Search over uniaxial strain along z for a chosen energy above the undeformed crystal of CsPbBr3 (cubic perovskite)

I want the uniaxial strain along z that brings the energy above the undeformed crystal of CsPbBr3 (cubic perovskite) to 2.0 meV/atom, within 0.2 meV/atom, and I find it through PBEsol calculations in the unnamed code. Only the following settings can be used for a run: +0.6, +1.2, +1.8, +2.4 and +3 %.

The run at +2.4 % comes first and gives 3.4 meV/atom.

So far the result has been too high. The energy rises as the crystal is deformed further, which is why I chose +1.8 % for the next run. The result was 2.0 meV/atom.

The search is complete after two runs, as the result falls within the tolerance.